At which pressure does the Poisson's ratio of BeTe (zinc blende) reach 0.243, within 0.002? I answer this with LDA calculations in Quantum ESPRESSO. You can choose among 0, 2, 4 and 6 GPa, since these are the settings at which runs can be done.

I start at 0 GPa and get 0.225. Too low on the first run, at a setting that cannot be pushed further: so the remaining candidates all lie on one side. The next run uses 2 GPa and gives 0.242. Close enough: the search finishes here, after two runs in total.